## Dependence of the density of AlGa2Sb3 (Imm2) on pressure

This section determines the pressure at which the density of AlGa2Sb3 (Imm2) reaches 5.538 g/cm³, within 0.020 g/cm³, using PBE+D3(BJ) calculations in CP2K 2026.2. Runs can be carried out at 0, 1.5, 3, 4.5 and 6 GPa, and at no other setting.

The search begins at 0 GPa, where the result is 5.035 g/cm³.

It is known that pressure raises the density. As the result so far is too low, the search moves to 3 GPa, where the value is 5.301 g/cm³.

Following a straight line through the two latest results leads to about 5.7 GPa. The nearest setting, 6 GPa, produces 5.531 g/cm³.

This satisfies the tolerance, which concludes the search.